To find the biaxial strain in the (001) plane that brings the volume per atom of Si3C (P-4m2) to 14.734 Å³ (tolerance 0.030 Å³), we ran a series of Tersoff calculations in LAMMPS. Only the settings 0, +1.2, +2.4 and +3.6 % are accessible in the present set of runs.

A first calculation at 0 % results in 14.336 Å³.

At this stage the result was too low. It is known that stretching a crystal usually gives it more volume, so +2.4 % was chosen next, giving 14.715 Å³. This lies within the tolerance, and the search for 14.734 Å³ ended after two runs.